## BN (Fmm2): setting the electron affinity by changing the number of layers

At which number of layers does the electron affinity of BN (Fmm2) reach 2.35 eV, within 0.05 eV? Calculations with LDA in GPAW answer this. All structures come from an earlier relaxation with rev-vdW-DF2. Only the values 1, 2, 3 and 4 layers can be sampled in the calculations.

The search begins at 4 layers, which gives 2.47 eV.

Run one used the outermost setting, and the value came out too high. The remaining settings are all on one side. The search moved to 2 layers. This run gave 2.10 eV.

A setting between 2 layers and 4 layers is next, since the target lies between their results. At 3 layers, the value is 2.35 eV.

This result lies close enough to the target of 2.35 eV. The search stops after three runs.